We have 13 crystals of space group R-3m. We want one with a transverse speed of sound of 2.07 km/s, give or take 0.07 km/s. Each candidate is calculated in turn with SevenNet-0 in SevenNet 0.13.0. The following table lists the mean nearest-neighbour distance of the candidates. All values come from earlier calculations.

```
candidate   mean nearest-neighbour distance (Å)
Cu3Ir                                    2.5950
NaInF4                                   2.2049
Al4Ni2IrRu                               2.5395
In2TeS                                   2.9622
ErVC2                                    2.2114
BaSrHfSnO6                               2.2468
Al4Ni3Ag                                 2.5859
Ti3Mo2                                   2.7124
Zr3HfO8                                  2.2124
LiScF4                                   2.1240
RbTaN2                                   2.3408
NaYF4                                    2.2807
NaCrTe2                                  2.8999
```

We know something from earlier results. In crystals of space group R-3m, the transverse speed of sound is mostly lower when the mean nearest-neighbour distance is larger. The search uses this. The first candidate is Al4Ni3Ag. Its transverse speed of sound comes out as 2.53 km/s. Too high. The next choice is Ti3Mo2, whose mean nearest-neighbour distance is larger, at 2.7124 Å. Its result is 2.08 km/s. This is the crystal we were looking for. Its result matches the target, 2.07 km/s.